An effective electron mass of 1.744 mₑ, within 0.060 mₑ, is wanted from one of 8 crystals that contain boron. Calculations with r2SCAN in Quantum ESPRESSO test the candidates one after another. The structures were relaxed beforehand with PBE. Each candidate's band gap, taken from earlier calculations:

| candidate | structure | band gap (eV) |
|---|---|---|
| Na7AgB4O10 | P1 | 3.166 |
| ScAl2BP4 | P3m1 | 0.993 |
| B5P3N2 | Imm2 | 0.766 |
| YScB2O6 | R-3 | 5.184 |
| KNa7B4O10 | P1 | 4.205 |
| ScAl2BN4 | P3m1 | 2.745 |
| B2PN | P3m1 | 0.693 |
| LaScB2O6 | R-3 | 5.285 |

In crystals that contain boron, a larger band gap tends to come with a larger effective electron mass. Earlier results show this, and it steers the next pick.

We start with B2PN, which gives 0.408 mₑ.

This lies below the target. We move to a larger band gap and pick YScB2O6 (5.184 eV). It gives 1.737 mₑ.

So this crystal is the one. The search took two runs.